Setting shear strain between [100] and [010] to reach a given minimum direct gap in AlGaIn2As2P2 (Pmm2)

Target: minimum direct gap of AlGaIn2As2P2 (Pmm2) at 1.58 eV ± 0.01 eV. Variable: shear strain between [100] and [010]. Method HSE06@PBE, program GPAW 26.7.0. Geometry from a prior relaxation with LDA. Runs are available only at 0, +1.5, +3 and +4.5 %.

First run at 0 % gives 1.66 eV. Result of the first run is above the target. That run already sat at the limit of the range, so the search can only move one way. +1.5 % gives 1.62 eV.

Estimate by straight line: +3.0 %. Next run at +3 %: 1.58 eV. The result is close enough to 1.58 eV. Search ends.